**Control of volume per atom in TaSiC2 (P3m1) by biaxial strain in the (10-10) plane**

This study identifies, by calculation, the biaxial strain in the (10-10) plane required for the volume per atom of TaSiC2 (P3m1) to equal 12.37 Å³ within 0.02 Å³. All runs use PBE as implemented in GPAW. The settings considered here are limited to -1, -0.5, 0, +0.5 and +1 %.

The first calculation, at −1 %, gives 12.25 Å³. The result to date is too low. It is established that stretching a crystal usually gives it more volume, so the search continues with −0.5 %, for which a value of 12.34 Å³ is obtained. The last step went the right way but stopped short of the target, so 0 % is tried next, returning 12.42 Å³. The search terminates without success. The settings −0.5 % and 0 %, which are neighbours in the available range, bracket 12.37 Å³ without either meeting the tolerance. Of these, −0.5 % comes closest, with 12.34 Å³, and linear interpolation suggests approximately −0.31 %.

A chronological summary of all runs discussed above is provided in the table that follows.

\begin{tabular}{lr}
\hline
strain (\%) & volume per atom (Å³) \\
\hline
-1 & 12.25 \\
-0.5 & 12.34 \\
0 & 12.42 \\
\hline
\end{tabular}